# Exercise: adjusting the strain along [001] under uniaxial stress to set the transverse strain of GaCuSe2 (I-42d)

Using SIESTA 5.4.2 with PBEsol+D3(BJ), we search for the strain along [001] under uniaxial stress at which the transverse strain of GaCuSe2 (I-42d) equals -0.20 % within 0.04 %. Calculations can only be run at the following settings: -1, -0.5, +0.5 and +1 %.

A first run at +1 % yields -0.39 %.

Our value is too low. It is known that a crystal that is stretched in one direction usually shrinks across it, so the search continues with -0.5 %. This gives 0.19 %.

A straight line through the last two runs reaches the target at about +0.51 %. The nearest available setting is +0.5 %, which gives -0.20 %.

The target of -0.20 % is met within the tolerance, and the search ends here.